At which biaxial strain in the (010) plane does the mean nearest-neighbour distance of GaInSbAs (Pm) reach 2.5078 Å? We allow a tolerance of 0.0020 Å and find the answer with PBEsol calculations in VASP 6.6.1. To answer this, we work with a short list of settings: -4.5, -3, -1.5 and 0 %. No other settings can be used for the runs.

To start, we run the calculation at 0 %. It gives 2.5581 Å.
Let us use what we know from physics. The current value is too high, and stretching a crystal usually moves its atoms apart. That points us toward -1.5 %, and the calculation gives 2.5398 Å.
A straight line through the last two runs reaches the target at about -4.1 %. The nearest setting available is -4.5 %, and it gives 2.5082 Å.
That result lies within the tolerance, and we can stop here. The search took three runs.

Here is a summary of each run in this example, in the same order as they were carried out.

```
strain (%),mean nearest-neighbour distance (Å)
0,2.5581
-1.5,2.5398
-4.5,2.5082
```